The question considered here is at which strain along [0001] under uniaxial stress the uniaxial stress of Si3N4 (P6_3/m) reaches -7.5 GPa, to within 0.7 GPa. It is answered by calculations with PBEsol in VASP. Only the settings -1.5, -0.75, +0.75 and +1.5 % are accessible to calculation.

The first run, at +1.5 %, gives 7.1 GPa. At this stage the result is too high. It is known that more stretching needs more tensile stress, and the search therefore moves to -0.75 %, where the value is -3.8 GPa. A linear estimate from the last two results places the target near -1.51 %. The run is therefore made at -1.5 %, the closest setting available, and yields -7.6 GPa. This result agrees with the target of -7.5 GPa within the tolerance, and the search ends after three runs.